## Finding the thickness of a film with (10-10) faces that gives BaCa2F6 (P-3m1) a chosen ionisation energy

For BaCa2F6 (P-3m1), we search for the thickness of a film with (10-10) faces that gives an ionisation energy of 7.310 eV within 0.060 eV. The calculations use PBEsol in CP2K. Calculations are possible at 3.5, 7, 10.5 and 14 Å and at no intermediate or further settings.

The first run, at 14 Å, gives 6.778 eV. A first result below the target at the outermost setting leaves only one direction open. The search therefore turns to 7 Å and finds 7.343 eV. This value, 7.343 eV at 7 Å, falls within the tolerance, so two runs suffice to reach 7.310 eV.